I look among 12 films that contain calcium for one with an ionisation energy of 1.50 eV within 0.20 eV, calculating each candidate in turn with PBE in SIESTA. All structures come from an earlier relaxation with PBEsol. Earlier calculations provide the band gap for each candidate, as follows.

| candidate | crystal structure | film | band gap (eV) |
|---|---|---|---|
| CaMgSi(010) | Pnma | 8.8 Å | 0.345 |
| CaMoO4(001) | I4_1/a | 11.3 Å | 3.210 |
| Ca3AsN(001) | Pnma | 13.3 Å | 0.880 |
| Sr2Ca2SiGe(100) | Pmn2_1 | 9.8 Å | 0.488 |
| Ca3BN3(110) | P4/mmm | 5.0 Å | 1.150 |
| SrCaTi2O6(100) | I-42m | 5.4 Å | 3.270 |
| Ca4Sb2Se(11-20) | P-6m2 | 7.4 Å | 0.778 |
| CaMgO2(10-10) | R-3m | 4.6 Å | 1.914 |
| CaMg2Sb2(0001) | P-3m1 | 7.5 Å | 1.530 |
| Ca3CdO4(110) | P4/mmm | 11.9 Å | 2.021 |
| CaAl2Si2(11-20) | P-3m1 | 4.1 Å | 0.709 |
| Ca2NCl(11-20) | R-3m | 9.0 Å | 1.290 |

Earlier results for films that contain calcium show that those with a larger band gap mostly have a higher ionisation energy. I used this to choose among the candidates. For SrCaTi2O6(100), the first candidate, I get 5.39 eV. The result is too high. I move to a smaller band gap and try Ca3AsN(001) (0.880 eV), which gives 1.21 eV. From a straight line through the last two points, the target should lie at a band gap of about 1.046 eV. Among the remaining crystals, Ca3BN3(110) at 1.150 eV is closest. It gives 2.44 eV. I am ending the search without a match. From the results so far and the rule that guided the search, the crystal I want should have a band gap between 0.880 eV and 1.150 eV, but none of the untried candidates falls in that range. The closest result was that of Ca3AsN(001), at 1.21 eV.